Among 9 crystals that contain barium, one with a band gap of 3.870 eV, within 0.200 eV, was sought by calculating candidates in sequence with Quantum ESPRESSO and PBE. I list below the formation energy of the candidates, as known from earlier calculations.

```
candidate  structure  formation energy (eV/atom)
BaSrHf2O6       Imm2                      −3.363
Cs2BaPbI6     P4/mmm                      −1.460
BaIn2SbP      P6_3mc                      −0.524
BaSrTeO       P4/mmm                      −1.708
KBa4Sb3O      I4/mcm                      −1.340
BaSrZr2O6       Amm2                      −3.276
BaCd2TeC        P3m1                       0.043
BaSr3F8        Pm-3m                      −3.911
Ba2GaAuO4     P4/mmm                      −1.615
```

Earlier results show a tendency among crystals that contain barium: a higher formation energy mostly goes with a smaller band gap. This served as a guide for the choice.

A first calculation for Cs2BaPbI6 gave 2.016 eV.

With the result too low, a lower formation energy was called for, and BaSrZr2O6 (−3.276 eV/atom) came next, giving 3.248 eV.

To bring the value up, I chose BaSr3F8, whose formation energy is lower at −3.911 eV/atom. Its result was 6.495 eV.

A straight line through the last two results put the target at a formation energy of about −3.398 eV/atom. Of the remaining candidates, BaSrHf2O6 came nearest (−3.363 eV/atom) and gave 3.968 eV.

That places the crystal within the tolerance, and the search among the candidates ended there.